Matching a required minimum direct gap within crystals of space group Pmm2

The search covers 15 crystals of space group Pmm2. Target: a minimum direct gap of 3.177 eV, tolerance 0.100 eV. Each candidate is calculated separately with PBE in GPAW. Before these calculations, all structures had been relaxed with r2SCAN.

The candidates and their known mean atomic mass values are as follows.

\begin{tabular}{lr}
\hline
candidate & mean atomic mass (u) \\
\hline
NbPb2BiO6 & 81 \\
TaNbSe5 & 96 \\
HfWO5 & 63 \\
TaNbS5 & 62 \\
Zr3HfO8 & 48 \\
KScTeS & 61 \\
Si3Ge4Sn & 62 \\
Pb2TeS & 144 \\
Sr2HfTiO6 & 50 \\
KScHf2O6 & 54 \\
Ta2O5 & 63 \\
TaNbO5 & 51 \\
ZrTi2Pb3O9 & 64 \\
Ba2HfTiO6 & 60 \\
ZrHf2TiO8 & 52 \\
\hline
\end{tabular}

For crystals of space group Pmm2, earlier results show that those with a higher mean atomic mass mostly have a smaller minimum direct gap. The next candidate is chosen on this basis.

First run: Zr3HfO8, giving 4.250 eV. Since the value exceeds the target, ZrTi2Pb3O9 is chosen next for its higher mean atomic mass of 64 u. Result: 2.309 eV. The last value is too low. Moving to a lower mean atomic mass, the next candidate is TaNbO5, with 51 u. It gives 2.620 eV. Since the value falls short of the target, Sr2HfTiO6 is chosen next for its lower mean atomic mass of 50 u. Result: 2.653 eV. The mean atomic mass window set by the results and the search rule, 48 u to 50 u, contains no untried candidate, so the search ends without a match. The closest result was for Sr2HfTiO6, which gave 2.653 eV.